**The strain along [100] under uniaxial stress at which Rb2CaHfSe4 (C2/m) reaches a target band gap**

At which strain along [100] under uniaxial stress does the band gap of Rb2CaHfSe4 (C2/m) come to 2.04 eV? We accept results within 0.01 eV. The calculations use GLLB-SC in GPAW 26.7.0. The relaxation of the structures was done beforehand, with PBEsol. The runs are limited to 0, +1.2, +2.4 and +3.6 %.

At 0 %, the first run gives 2.16 eV. The search started at one end of the range, and the result was too high. That leaves only the settings on one side. I chose +2.4 % for the next run. The result was 2.08 eV. From the last two runs, a straight line puts the target near +3.6 %. We use +3.6 %, which is nearest. This gives 2.04 eV. This is within the tolerance, and the search is finished.

Every run from the steps above appears in the table below, with the first run at the top.

| strain (%) | band gap (eV) |
|---|---|
| 0 | 2.16 |
| 2.4 | 2.08 |
| 3.6 | 2.04 |